For a set of 15 crystals that contain beryllium, a candidate with a minimum direct gap of 8.1 eV, within 0.1 eV, was sought. The calculations were performed with the unnamed plane-wave code and r2SCAN, one candidate at a time.

The following table lists the candidates together with their formation energy, taken from earlier calculations.

```
candidate	structure	formation energy (eV/atom)
BeAl2SiP4	I-42m	-0.57
Be2InCuS4	I-42m	-0.90
Zn4BeSe5	I-4	-0.86
Be2C	antifluorite	-0.33
BeAl2SiAs4	I-42m	-0.44
Li2BeSnS4	I-4	-1.12
BeO	P4_2/mnm	-2.96
Zn3BeSeS3	R3m	-0.98
Be2SiSnP4	I-4	-0.36
BeCdSn2P4	I-4	-0.21
BeCd2Se3	Cc	-0.79
La2BeSb2Se	P-6m2	-0.88
BeAg2SnSe4	I-4	-0.45
ZnBeS2	Pmc2_1	-1.09
Y2BeAs2Te	P-6m2	-1.08
```

The choice of the next candidate was based on earlier results for crystals that contain beryllium, according to which a higher formation energy is mostly accompanied by a smaller minimum direct gap.

The search was started with BeAl2SiAs4, giving 1.5 eV.

A crystal with a lower formation energy was required, since the result was too low. For BeO, with -2.96 eV/atom, the calculation yielded 8.1 eV.

Since this result lies within the tolerance, the search was concluded with this crystal.